For CuSbI2Cl2 (P3m1), I searched for the pressure that gives a volume per atom of 26.860 Å³ within 0.100 Å³, using PBE+D3(BJ) in Quantum ESPRESSO. The setting can only take the values 0, 1, 2 and 3 GPa.

A first run at 0 GPa yields 27.770 Å³. The value so far is too high. Since pressure lowers the volume per atom, the next setting to try is 1 GPa, which gives 26.817 Å³.

The target was 26.860 Å³, and this result is within the tolerance, which ends the search. Interpolated between the runs, 26.860 Å³ exactly corresponds to about 0.95 GPa.